# Finding the biaxial strain in the (0001) plane at which Ge3N4 (P6_3/m) has the desired mean nearest-neighbour distance

This search concerns Ge3N4 (P6_3/m): which biaxial strain in the (0001) plane brings its mean nearest-neighbour distance to 1.8554 Å, within 0.0008 Å? Each run is a calculation with PBE in GPAW 26.7.0. The runs are restricted to the settings -1, -0.5, 0, +0.5 and +1 %. Intermediate values cannot be computed.

A first run is made at +0.5 %. It gives 1.8648 Å. The value obtained is too high. Physically, stretching a crystal usually moves its atoms apart. The search accordingly proceeds to −0.5 %, with a result of 1.8555 Å. This is within the tolerance, and the search ends here.